For Ga4AsP3 (Cm), the uniaxial stress is to be brought to −1.462 GPa, within 0.300 GPa, by varying the strain along [010] under uniaxial stress. Calculations with GFN1-xTB in tblite supply the values. Results can be obtained at -3, -1.5, +1.5 and +3 %, but not at intermediate settings.

At +1.5 %, the starting point, the result is 1.368 GPa.
The current result is too high, and more stretching needs more tensile stress. This points to −1.5 % as the next setting. The run there gives −1.521 GPa.
The target was −1.462 GPa. This result is within the tolerance, so no further run is needed.
Exactly −1.462 GPa would correspond, by interpolation, to about −1.44 %.